We want the share of S replaced by Se at which FeCo8S8 (Fm-3m) has a mean nearest-neighbour distance of 2.22 Å, give or take 0.01 Å. To find it we run PBEsol calculations with VASP 6.6.1. Now, runs can be done at 0, 37.5, 50, 75 and 100 %, but not at any other setting.

Beginning at 50 %, the result is 2.20 Å.

We're too low, and we need a second point to see the trend, so we run at 37.5 %. The result is 2.19 Å.

Following a straight line through the last two results lands us near 75 %. Running at the closest setting, 75 %, we get 2.22 Å.

So we have hit the target of 2.22 Å within the tolerance, and it took three runs in total.